Calculations (PET-OMAD-S, UPET 0.3.1) are used to find at which strain along [100] under uniaxial stress the density of TaW (Cmmm) equals 18.47 g/cm³, to within 0.01 g/cm³. Only the settings -3, -1.5, 0, +1.5 and +3 % are available for calculation.

Run 1, at 0 %: 18.32 g/cm³. The value so far is too low. Since stretching a crystal usually lowers its density, the next setting was taken on the side this indicates: −3 %, which gave 18.47 g/cm³. This falls within the tolerance, so no further settings were tried.